One candidate at a time, SG4 calculations in VASP 6.6.1 give the refractive index of 9 crystals that contain selenium until one reaches 1.74, within 0.03. The crystal structures were relaxed beforehand with r2SCAN. Earlier calculations give the band gap of each candidate:

```
candidate         band gap (eV)
MgZnSeS (Cc)              2.184
Li3TaSe3S (R3m)           2.754
Zn2SeS (I-42d)            1.595
NaLi2TaSe3S (Cm)          2.730
Na2LiTaSe3S (Cm)          2.771
Na3TaSe3S (R3m)           2.836
Mg2SeS (I-42d)            2.783
MgZn3Se2S2 (C2)           1.857
Mg3ZnSe2S2 (C2)           2.454
```

In earlier results on crystals that contain selenium, band gaps and refractive indices mostly move in opposite directions: a larger band gap, a lower refractive index. That guides the choice. Na3TaSe3S comes first, with a refractive index of 1.56. Too low. A crystal with a smaller band gap comes next: NaLi2TaSe3S, at 2.730 eV. It gives 1.72. This is the crystal that was looked for.